For ZnS (P6_3mc), I look for the strain along [0001] under uniaxial stress at which the transverse strain comes to 0.368 %, within 0.030 %, using PBE in SIESTA. Keep in mind that the setup allows -1.5, -0.75, +0.75 and +1.5 % and nothing else.

I start at +0.75 % and get −0.177 %.

At this point the result is too low, and a crystal that is stretched in one direction usually shrinks across it. That points to −0.75 %, and the run there gives 0.183 %.

The linear estimate from the last two runs puts the target at about −1.52 %. At −1.5 %, the closest setting I can use, the value is 0.348 %.

This meets the target 0.368 % within the tolerance, so no further runs are needed.